# Target formation energy in crystals that contain zinc: candidate search

Which of 12 crystals that contain zinc has a formation energy of -0.4047 eV/atom, within 0.0700 eV/atom? The formation energy is calculated with PBEsol in the unnamed code for one candidate at a time.

Earlier calculations give the following values of volume per atom for the candidates.

```
candidate,volume per atom (Å³)
ZnSnO3 (R32),11.39
Zn2Sn2As3P (C2),24.28
TiZn2GeO6 (R3),9.84
Mg2Zn3CdO6 (P31m),12.43
LaZnAl (P-6m2),22.95
Zn3HgTe3S (Pmm2),27.09
Mg3Zn2S5 (I4/mmm),16.76
HfZn2SiO6 (R3),9.94
MgZnCd2S4 (Pm),22.74
ZnCd3Sn2O8 (Pm),12.20
Zn2AlAgSeS3 (Cm),20.70
Zn2Cd3TeS4 (I-4m2),23.97
```

Earlier results for crystals that contain zinc show that those with a larger volume per atom mostly have a higher formation energy. This guides the choice of candidates.

The search begins with Zn2Cd3TeS4, which gives -0.6130 eV/atom. Below target. Zn3HgTe3S, whose volume per atom is larger at 27.09 Å³, gives -0.3807 eV/atom. This crystal matches the target of -0.4047 eV/atom. The search ends after two runs.